### Finding the pressure for a target minimum direct gap in ZnS (R3m)

This search concerns ZnS (R3m) and its minimum direct gap. The target is 2.192 eV, with a tolerance of 0.030 eV. The setting to vary is the pressure, and the runs use PBE+D3(BJ) in VASP. Runs can be carried out at 0, 3, 6 and 12 GPa and at no other settings.

The first setting tried is 3 GPa. The calculation gives 2.366 eV. The first value lies above the target. One run cannot tell which way to move. A second run at 12 GPa gives 2.752 eV. By a linear estimate, the target lies at about -1.1 GPa. We take the nearest available setting, 0 GPa. The result is 2.204 eV. The result lies within the tolerance. The search took three runs in total.